## Tuning the density of GeSnPb3C3 (Pm) by biaxial strain in the (100) plane

Goal: a density of 8.267 g/cm³ for GeSnPb3C3 (Pm), within 0.020 g/cm³, by choice of biaxial strain in the (100) plane. The runs are done with PBEsol in GPAW 26.7.0. Only the settings -2, -1, 0, +1 and +2 % are available for runs.

At 0 %, the first calculation yields 8.509 g/cm³.

It is known that stretching a crystal usually lowers its density. The value so far is too high, so the next run uses +2 %, with a result of 8.280 g/cm³.

The deviation from the target of 8.267 g/cm³ is within the tolerance, so no further runs are needed.